**Screening crystals of space group C2 that contain arsenic by their effective hole mass**

Here we search 12 crystals of space group C2 that contain arsenic for one with an effective hole mass of 0.17 mₑ, accepting a deviation of 0.01 mₑ. The calculations, made one candidate at a time, use PBEsol in the unnamed plane-wave code. Before we begin, it is helpful to see the band gap of each candidate. The values in the table come from earlier calculations.

| candidate | band gap (eV) |
|---|---|
| Al3InSb2As2 | 1.038 |
| Cd2Ge2AsP3 | 0.521 |
| Cd2Si2AsP3 | 1.163 |
| Mg2Ge2As3P | 0.928 |
| Al2Ga4As3P3 | 1.297 |
| Al3InAs2P2 | 1.459 |
| Al4GaInAs2P4 | 1.332 |
| Mg2Ge2AsP3 | 1.244 |
| Mg2Si2As3P | 1.065 |
| Mg2Si2AsP3 | 1.106 |
| LiAsP3HO10 | 4.481 |
| Mg2GeSnAs2P2 | 1.035 |

Within crystals of space group C2 that contain arsenic, earlier results show that the effective hole mass is mostly larger when the band gap is larger. This observation guides the choice that follows.

A first calculation is made for Mg2Si2As3P. The result is 0.25 mₑ. The result lies above the target. We therefore turn to Mg2Ge2As3P, which has a smaller band gap of 0.928 eV, and obtain 0.17 mₑ. Since the value lies within the tolerance, this is the crystal we set out to find. In total the search required two runs.